## A target density among crystals of space group R-3m

Target: a density of 3.880 g/cm³, within 0.100 g/cm³, among 9 crystals of space group R-3m. Each candidate is calculated with PBE in GPAW, one after the other.

Each candidate's mean atomic mass is available in advance and appears in the table below.

```
candidate   mean atomic mass (u)
ZnAl                       46.18
Ti4Cr2AlSn                 55.14
Al4NiRu                    44.62
Cu2ICl                     72.36
MgMnO2                     27.81
In2AsP                     83.88
Al4C                       23.99
TiTaGe2                    93.52
Li3Ga2                     32.05
```

The choice of candidate follows a trend from earlier results for crystals of space group R-3m: where the mean atomic mass is higher, the density is mostly higher as well.

First calculated is Cu2ICl. Its density comes out as 5.818 g/cm³. To lower the result, the search moves to a lower mean atomic mass, choosing ZnAl (46.18 u). Its result is 4.840 g/cm³. Since the value is above the target, a crystal with a lower mean atomic mass is chosen next. This is Li3Ga2, at 32.05 u, and it gives 3.438 g/cm³. Drawing a straight line through the last two results places the target near a mean atomic mass of 36.50 u. Next is Al4NiRu (44.62 u), which gives 4.582 g/cm³. The search ends without a match. Based on the results so far and the rule that guided the search, the wanted crystal should have a mean atomic mass between 32.05 u and 44.62 u, but none of the untried candidates falls in this range. The closest result came from Li3Ga2, with 3.438 g/cm³.